In this part we want to find which of 13 crystals that contain bismuth has a minimum direct gap of 3.076 eV, within 0.030 eV. The minimum direct gap is calculated for one candidate at a time with rVV10 in VASP 6.6.1.

We start from the formation energies of the candidates, which were calculated before:

| candidate | structure | formation energy (eV/atom) |
|---|---|---|
| SnBiSbS4 | R3m | −0.466 |
| SiBiTe3 | R-3 | −0.157 |
| GaGe2BiSe5 | P3m1 | −0.311 |
| Bi4Se3S3 | Pm | −0.419 |
| Bi2TeSe2 | R-3m | −0.300 |
| GeBi2Te2Se2 | R3m | −0.263 |
| GeBiSbSe4 | R3m | −0.289 |
| BiSbAs2O8 | Pm | −1.386 |
| InBiS3 | R3m | −0.556 |
| Ge2BiSbTe5 | P3m1 | −0.134 |
| GeBi3SbSe7 | P3m1 | −0.335 |
| BiTeS2 | C2 | −0.228 |
| Al2Bi2Te3S3 | Pm | −0.443 |

Previous results for crystals that contain bismuth suggest that the formation energy and the minimum direct gap tend to move in opposite directions: a higher formation energy mostly means a smaller minimum direct gap. We let this guide our choice. The first candidate is GaGe2BiSe5, and its minimum direct gap comes out as 0.410 eV. The result is too low. BiSbAs2O8, with a formation energy of −1.386 eV/atom, is a candidate with a lower formation energy, and it gives 3.067 eV. This crystal fits the target of 3.076 eV, and the search ends after two runs.